Among 13 crystals that contain aluminium, one with an effective hole mass of 0.802 mₑ, within 0.060 mₑ, is sought. Candidates are calculated one at a time with MS2 in VASP 6.6.1. The band gap of the candidates, taken from earlier calculations, is listed below.

```
candidate    structure  band gap (eV)
TaAlPb2O6       P4/mmm            1.5
Al2GaSb2As        P3m1            0.8
ScAl2In3N6        P31m            1.3
YScAlN3           C2/m            0.6
Al3Ga2Sb4As       Imm2            0.9
Sc3AlInN5           Cm            1.5
GaAlP2            P3m1            1.9
Sc2AlBiO6           R3            2.8
InAlN2             R3m            0.9
NbAlPb2O6         Pmm2            1.8
YAlO3             P3m1            3.2
AlGaAsP            R3m            1.7
Sc2AlGaO6           R3            4.8
```

Earlier results for crystals that contain aluminium show that those with a larger band gap mostly have a larger effective hole mass. This guides the choice.

Calculated first, AlGaAsP gives 0.267 mₑ. Too low. Moving to a larger band gap, the next candidate is GaAlP2 (1.9 eV), which yields 0.346 mₑ. The value is too low, so Sc2AlBiO6 is tried next for its larger band gap of 2.8 eV. It gives 4.917 mₑ. For a target of 0.802 mₑ, the search rule and the results so far narrow the band gap to between 1.9 eV and 2.8 eV. No untried candidate lies in this interval, so the search stops here. The closest result remains 0.346 mₑ, for GaAlP2.